BeTe (zinc blende): reaching a target heat capacity at 300 K by varying the share of Te replaced by S

This entry searches for the share of Te replaced by S at which BeTe (zinc blende) has a heat capacity at 300 K of 18.0 J/(K·mol of atoms), within 0.1 J/(K·mol of atoms). All runs use PBEsol in Quantum ESPRESSO. Runs are available only at 0, 25, 50, 75 and 100 %.

The first run is at 25 %. It gives 20.2 J/(K·mol of atoms). That is too high. One run does not show which way to go. A second run is made at 0 %. It gives 20.6 J/(K·mol of atoms). The value moved the wrong way. Going to the other side, at 75 %, gives 19.1 J/(K·mol of atoms). The last step moved toward the target but stopped short. A run further on, at 100 %, gives 18.0 J/(K·mol of atoms). This is within the tolerance. The search ends.